## Tuning the electron affinity of SnC (zinc blende) by thickness of a hydrogen-capped film with (110) faces

The thickness of a hydrogen-capped film with (110) faces at which the electron affinity of SnC (zinc blende) equals 2.82 eV within 0.04 eV is sought. Calculations are carried out with PBE in GPAW. Calculations can be performed only at 3.6, 5.4, 7.2 and 9 Å.

Starting at 3.6 Å, the first result is 2.13 eV. Because the first run was placed at the end of the available range and its value was too low, the search is restricted to the settings on one side. The next run uses 5.4 Å, and 2.37 eV is obtained. The value moved toward the target without reaching it. The setting is therefore advanced further, to 7.2 Å, where 2.56 eV is obtained. Since the last change brought the value closer but not yet to the target, a run at 9 Å, beyond the previous setting, is carried out and yields 2.83 eV. This is within the tolerance around the target of 2.82 eV, and the search is ended after four runs.

The runs described in this section are collected below in the sequence in which they were made.

| thickness (Å) | electron affinity (eV) |
|---|---|
| 3.6 | 2.13 |
| 5.4 | 2.37 |
| 7.2 | 2.56 |
| 9 | 2.83 |